# Setting the mean nearest-neighbour distance of SiO2 (P6_3/mmc) by share of Si replaced by Ge

At what share of Si replaced by Ge does the mean nearest-neighbour distance of SiO2 (P6_3/mmc) reach 1.635 Å, within 0.005 Å? Calculations with PBEsol in GPAW answer this. Calculations can be done for 0, 25, 50, 75 and 100 % and for no other setting.

At 0 %, the result is 1.618 Å.

The result is too low, and the first run sat at the edge of the range. So only one direction is left. Running 50 % gives 1.638 Å.

The target is 1.635 Å, and this result lies within the tolerance. We stop here.

The exact value 1.635 Å would fall at roughly 42.5 %, by interpolation between runs.